This section searches 8 crystals of space group P3m1 for a minimum direct gap of 2.209 eV, with a tolerance of 0.070 eV. We compute the minimum direct gap of one candidate after another with PBEsol+SOC in GPAW 26.7.0. The crystal structures used here come from an earlier relaxation with r2SCAN.

For every candidate the mean atomic mass is already known. The table gives it.

```
candidate,mean atomic mass (u)
AlIn2P3,58
AlIn2AsP2,66
GaInN2,53
Si3Ge,39
Ga2BSbAs2,70
ScGaN2,36
YGaN2,47
GaAlN2,31
```

The choice of the next candidate follows a trend seen in earlier results for crystals of space group P3m1: a higher mean atomic mass mostly comes with a smaller minimum direct gap.

For GaInN2, our first candidate, the calculation yields 0.306 eV. Since the result falls short of the target, the next candidate has a lower mean atomic mass. We take GaAlN2 (31 u) and find 2.913 eV. The last two results, joined by a straight line, point to a mean atomic mass of about 37 u. Of the candidates left, ScGaN2 (36 u) comes closest, and its calculation returns 2.234 eV. With this crystal the search reaches its goal. It takes three runs in all.